There are 9 crystals that contain silver to choose from. We want one with an elastic constant C44 of 22.3 GPa, give or take 3.0 GPa. We calculate one candidate at a time with r2SCAN in the unnamed plane-wave code.

The table below lists the formation energy of each candidate. These values come from earlier calculations.

```
candidate	formation energy (eV/atom)
K2InAgCl6 (Fm-3m)	-1.596
AgMo3 (P4/mmm)	0.471
AgRu3 (P4/mmm)	0.380
TiAlAg (I4mm)	-0.216
VAgO3 (Fd-3m)	-1.692
Cu2AgPt (I-4m2)	-0.015
AgRhRu2 (P3m1)	0.195
NiAgSn2 (P-3m1)	-0.064
AlAgS2 (P3m1)	-0.860
```

I used a trend from earlier results for crystals that contain silver. In these, a higher formation energy mostly comes with a higher elastic constant C44. For K2InAgCl6, the first candidate, we get 7.3 GPa. Since the result is too low, we look for a higher formation energy. AlAgS2 has −0.860 eV/atom. Its result is 21.3 GPa. This is within the tolerance. So this crystal is the one, found after two runs.